**Search over share of Br replaced by I for a chosen mean nearest-neighbour distance of CsPbBr3 (cubic perovskite)**

For CsPbBr3 (cubic perovskite), the share of Br replaced by I is varied until the mean nearest-neighbour distance reaches 3.43 Å within 0.01 Å. All runs use r2SCAN in VASP. The set of permitted settings is limited to 0, 16.7, 66.7, 83.3 and 100 %.

A first calculation at 66.7 % gives 3.32 Å.

The result lies below the target. To find the direction, a second run at 100 % is needed, and it gives 3.43 Å. The result matches the target 3.43 Å within the tolerance, so no further runs are needed.